Using PBE in VASP, we search for the biaxial strain in the (001) plane at which the volume per atom of MgF2 (rutile) equals 10.970 Å³, give or take 0.030 Å³. Since calculations could be done at -2, -1, 0, +1 and +2 % only, the question must be answered among these values.

At 0 %, the starting point, the result is 11.279 Å³. -2 % is the next choice: the value is too high, and stretching a crystal usually gives it more volume. It yields 10.975 Å³. That is close enough to 10.970 Å³, and the search stops after two runs.